At what biaxial strain in the (0001) plane does CuSe (P6_3/mmc) have a density of 5.77 g/cm³, within 0.01 g/cm³? This is determined by calculation, using PET-MAD-S 1.6 in UPET 0.3.1. For this study, calculations are possible at 0, +1, +2 and +3 % and at no other setting.

The initial run was made at 0 % and gave 5.94 g/cm³. Because stretching a crystal usually lowers its density, a value that is too high points towards +2 %. That setting is run next and yields 5.76 g/cm³. This meets the target of 5.77 g/cm³ within tolerance. The search is complete after two runs. By interpolation between the runs, the value would be exactly 5.77 g/cm³ at roughly +1.89 %.